## Finding the pressure that gives Si7Ge2C5 (R3m) a chosen density

For Si7Ge2C5 (R3m), I searched for the pressure that gives a density of 3.765 g/cm³ within 0.008 g/cm³, using calculations with r2SCAN+rVV10 in the unnamed code. I could only run the calculations at 0, 1, 2 and 4 GPa.

I started at 0 GPa and got 3.601 g/cm³. Because pressure raises the density, and my value was too low, I tried 1 GPa next and obtained 3.643 g/cm³. A linear estimate from the last two runs put the target at about 3.9 GPa. I could not use that value exactly, so I ran 4 GPa instead and obtained 3.761 g/cm³. Because this result is within the tolerance of the target, I did not need any further runs.